## Setting the mean nearest-neighbour distance of Ba2LaTaO6 (R-3) by variation of biaxial strain in the (0001) plane

The question is at which biaxial strain in the (0001) plane the mean nearest-neighbour distance of Ba2LaTaO6 (R-3) reaches 2.188 Å, within 0.002 Å. Calculations with PBEsol in GPAW are used to answer it. The accessible settings are limited to -2, -1, 0, +1 and +2 %, and the answer is therefore confined to these values.

A first calculation was made at 0 %. It gave 2.179 Å.

Given that stretching a crystal usually moves its atoms apart, a value that is too low indicates on which side the next setting should lie. Accordingly, +2 % was chosen and gave 2.200 Å.

A straight line through the last two runs reaches the target at about +0.9 %. The nearest available setting, +1 %, gave 2.189 Å.

The target is thus met within the tolerance, and the search concludes.